Using rVV10 in the unnamed code, we calculate the minimum direct gap of 8 single layers one at a time until one reaches 1.5 eV, within 0.1 eV.

From earlier calculations, each candidate has the following mean nearest-neighbour distance:

```
candidate  mean nearest-neighbour distance (Å)
SiP                                     2.2894
WSe2                                    2.5723
AlIn3Se4                                2.5740
Al2Si4O11                               1.6439
WMoTe4                                  2.7639
ScGe2SbS5                               2.6738
ZnWO4                                   1.8687
HfSn3S8                                 2.6015
```

Earlier results on single layers point to a trend: where the mean nearest-neighbour distance is larger, the minimum direct gap is mostly smaller. This trend guides the choice.

First we calculate ScGe2SbS5, which gives a minimum direct gap of 1.0 eV. Since the value lies below the target, we move to a smaller mean nearest-neighbour distance and take WSe2, at 2.5723 Å. It yields 1.5 eV. So this is the crystal we want. The search takes two runs in total.